At which biaxial strain in the (001) plane does the mean nearest-neighbour distance of ZrHfSi3 (Cc) reach 2.590 Å, within 0.001 Å? We answer this with calculations using PBE in VASP 6.6.1. For this question, the runs are limited to -3.6, -2.4, -1.2 and 0 %. Other settings cannot be computed here.

For a start, we try 0 %, which gives 2.593 Å. So far the value is too high. Here some physics helps: stretching a crystal usually moves its atoms apart. Following that, we try -2.4 % and get 2.585 Å.

Following a straight line through the last two runs, the target should be at about -0.9 %. So we try -1.2 %, the nearest available setting, and get 2.590 Å. The run at -1.2 % gives 2.590 Å, which meets the target. We can stop here, after three runs.